We sought the biaxial strain in the (001) plane at which the density of SiGe (zinc blende) reaches 3.87 g/cm³ to within 0.01 g/cm³, using PBEsol calculations in Quantum ESPRESSO. Runs are available at -1.5, -0.75, 0, +0.75 and +1.5 % and at no other settings.

We began at 0 %, which yielded 3.94 g/cm³. The current result was too high, and given that stretching a crystal usually lowers its density, the appropriate next setting was +1.5 %. This run returned 3.87 g/cm³. The result is within the tolerance, and no further runs were needed. In total the search took two runs.